Using PBE in SIESTA, we calculated the Fermi velocity for one candidate at a time in order to find which of 10 crystals that contain copper reaches 7.31 ×10⁵ m/s within 0.20 ×10⁵ m/s. Values of volume per atom for each candidate, taken from earlier calculations, are listed below.

```json
[
  {"candidate": "TlCuO2", "structure": "R-3m", "volume per atom (Å³)": 16.279},
  {"candidate": "TiCuRu2", "structure": "P4/mmm", "volume per atom (Å³)": 13.771},
  {"candidate": "CoNiCuPt", "structure": "Pmmm", "volume per atom (Å³)": 12.558},
  {"candidate": "ZnCuO2", "structure": "P3m1", "volume per atom (Å³)": 12.048},
  {"candidate": "CaCuSO", "structure": "Pmmm", "volume per atom (Å³)": 16.702},
  {"candidate": "ZnCuO2", "structure": "P-6m2", "volume per atom (Å³)": 11.455},
  {"candidate": "AlCuO2", "structure": "P3m1", "volume per atom (Å³)": 11.489},
  {"candidate": "MgCuPI", "structure": "P4/mmm", "volume per atom (Å³)": 21.635},
  {"candidate": "CdCu2Sn", "structure": "P-6m2", "volume per atom (Å³)": 19.365},
  {"candidate": "Cu2AgBi", "structure": "F-43m", "volume per atom (Å³)": 18.122}
]
```

In previous work on crystals that contain copper, crystals with a larger volume per atom were found for the most part to have a higher Fermi velocity. This observation informed the order in which candidates were examined. The first candidate, CaCuSO, gave a Fermi velocity of 5.39 ×10⁵ m/s. To raise the value, a candidate with a larger volume per atom was selected. CdCu2Sn, with 19.365 Å³, gave 9.56 ×10⁵ m/s. Fitting a straight line to the last two results suggests a volume per atom of roughly 17.928 Å³. Cu2AgBi, at 18.122 Å³, is the closest of the candidates left and gave 7.45 ×10⁵ m/s. Cu2AgBi, at 7.45 ×10⁵ m/s, fulfils the criterion, and the search concluded after three runs.